We look for the biaxial strain in the (001) plane that brings the density of TiO2 (P4_2/mnm) to 4.273 g/cm³, to within 0.009 g/cm³, calculating with r2SCAN in VASP. Only the settings -1.5, -0.75, 0, +0.75 and +1.5 % were available for the calculations.

Our first run is at 0 %, and it comes out at 4.230 g/cm³. The value so far is too low. Since stretching a crystal usually lowers its density, the next setting should lie on the side that corrects this, so we try -1.5 %, which gives 4.315 g/cm³. The straight line through the last two points meets the target at roughly -0.76 %. At -0.75 %, the closest available setting, the result is 4.273 g/cm³. Since the result now agrees with the target within the tolerance, no further runs are needed.

Below is the full list of runs from this part of the work, in chronological order.

| strain (%) | density (g/cm³) |
|---|---|
| 0 | 4.230 |
| -1.5 | 4.315 |
| -0.75 | 4.273 |